We search 12 crystals that contain oxygen for a crystal whose band gap is 4.57 eV to within 0.20 eV. Each candidate is calculated separately with LDA, using GPAW with local orbitals. The atomic positions and cell shapes had already been relaxed with r2SCAN, not with the method used for these calculations.

We already have the mean atomic mass for each crystal, as follows.

```
candidate  structure  mean atomic mass (u)
MgGeO2          Pnma                 32.23
BeSO4            I-4                 17.51
Ta2O5           Cmmm                 63.13
Ba2InBiO6      Fm-3m                 69.45
TiO2          rutile                 26.62
SiO2          P6_222                 20.03
Ba2InBiO6     P4/mmm                 69.45
Ta2O5         I4/mmm                 63.13
MgZnO2            Cm                 30.42
ZrTiSn2O6     P4/mmm                 47.25
GeO2          P6_222                 34.88
Si2GeO6         C222                 24.98
```

We can use a trend from earlier results for crystals that contain oxygen: those with a higher mean atomic mass mostly show a smaller band gap. BeSO4 is the first candidate. Its result is 7.04 eV. The result is too high. Going to a higher mean atomic mass leads us to GeO2 (mean atomic mass 34.88 u), with a result of 3.13 eV. From a straight line through the two most recent results, the target corresponds to a mean atomic mass of about 28.48 u. The closest remaining crystal is TiO2 (26.62 u), with a result of 1.69 eV. With TiO2, the result moved the wrong way. The rule of thumb is only a rough guide, and the mean atomic mass is not all that matters. We carry on. Because the last result is too low, the next choice is SiO2, a crystal with a lower mean atomic mass (20.03 u). It gives 5.80 eV. We next take Si2GeO6, whose mean atomic mass of 24.98 u is closest to the linear estimate of 22.00 u from the last two results. It gives 4.66 eV. This crystal meets the target within the tolerance, and no further candidates need to be checked.